**Screening crystals that contain sulfur for a target density**

Which of 16 crystals that contain sulfur has a density of 4.39 g/cm³, within 0.20 g/cm³? The density is calculated with PBE+D3(BJ) in Quantum ESPRESSO, one candidate at a time.

For guidance, the known mean atomic mass of each candidate appears in the following table.

| candidate | mean atomic mass (u) |
|---|---|
| Li2CdSiS4 (I-4) | 35.33 |
| GaAgSeS (R3m) | 72.16 |
| GaInSeS (Cm) | 73.89 |
| Na2S (antifluorite) | 26.01 |
| GaIn2Se2S2 (P3m1) | 74.49 |
| Li2S (antifluorite) | 15.31 |
| SnS2 (CdI2 type) | 60.94 |
| BiSbS3 (C2/m) | 85.38 |
| BeSO4 (I-4) | 17.51 |
| LiS2ClO2 (Imm2) | 23.08 |
| Hg6SeS5 (P3m1) | 120.23 |
| In6TeSe4S (Cm) | 97.04 |
| Bi2Sb2Te2Se3S (R3m) | 118.57 |
| SrS (rock salt) | 59.84 |
| La2SeS2 (P-3m1) | 84.18 |
| In4Se3S (P3m1) | 91.03 |

For crystals that contain sulfur, a higher mean atomic mass has mostly gone with a higher density in earlier results. The choice is guided by that.

A first calculation, for SrS, returns 3.71 g/cm³. Since the result falls short of the target, GaAgSeS follows, with a higher mean atomic mass of 72.16 u, and yields 5.51 g/cm³. From the last two results, a straight line points to a mean atomic mass near 64.49 u. Running SnS2, at 60.94 u, gives 4.50 g/cm³. That matches the target of 4.39 g/cm³, so this is the crystal the search was looking for. Total: three runs.